## Target formation energy: a search through crystals that contain magnesium

The question was which of 10 crystals that contain magnesium came to a formation energy of -2.7272 eV/atom, within 0.1000 eV/atom. Candidates were calculated one after the other with MACE-MPA-0 in MACE 0.3.16.

The table below records the volume per atom of the candidates, taken from earlier calculations.

```
candidate   structure  volume per atom (Å³)
MgRuO3            R-3                10.846
Mg2HfSiO6          R3                10.265
MgZn2Hg2S5       Imm2                23.336
MgZn2CdO4        Amm2                14.070
Mg4CuO5          R-3m                 9.710
MgCdSi2As4        I-4                24.404
Ca5MgSe6           Cm                34.560
MgO          P4_2/mnm                12.697
MgHg2O3        Cmc2_1                16.116
CaMg4Mn         P-6m2                24.940
```

For crystals that contain magnesium, earlier results showed volume per atom and formation energy rising together: where the volume per atom was larger, the formation energy was mostly higher as well. The candidates were chosen accordingly.

The first crystal calculated was Mg2HfSiO6, with a result of -3.0461 eV/atom.

Result too low. Moved to a larger volume per atom with MgO (12.697 Å³): -2.7442 eV/atom.

That matched the target of -2.7272 eV/atom within the tolerance, and the search among crystals stopped here.